This search runs through 10 crystals that contain silicon, one MACE-MPA-0+D3(BJ) calculation in MACE at a time, until a maximum zone-centre phonon frequency without LO shift of 962.9 cm⁻¹, within 30.0 cm⁻¹, turns up.

From earlier calculations, the mean nearest-neighbour distance of each candidate is known. The values are as follows.

```
candidate         mean nearest-neighbour distance (Å)
SnSiO4 (Cc)                                    1.6819
Si2SnCO8 (P3)                                  1.5500
Ca3SiSe (Imma)                                 2.8061
SiPbN2 (P3m1)                                  1.8915
LaScSi2O7 (C2)                                 1.7408
Si3Pb3N8 (Pm)                                  1.8588
Mg3ZnSi4As8 (P1)                               2.4114
LuYSi2O7 (C2)                                  1.7434
SnSiO4 (I4_1md)                                1.8142
Hf5SiN8 (R-3m)                                 2.0227
```

The search draws on a trend in earlier results for crystals that contain silicon. Those with a larger mean nearest-neighbour distance mostly show a lower maximum zone-centre phonon frequency without LO shift. We begin with Ca3SiSe, which gives 240.0 cm⁻¹. The result falls short. The next candidate, Si3Pb3N8, has a smaller mean nearest-neighbour distance of 1.8588 Å and yields 875.0 cm⁻¹. A linear estimate from the last two results points to a mean nearest-neighbour distance near 1.7277 Å. The closest candidate left is LaScSi2O7, at 1.7408 Å, which yields 948.5 cm⁻¹. The result meets the target of 962.9 cm⁻¹, so this crystal is the answer.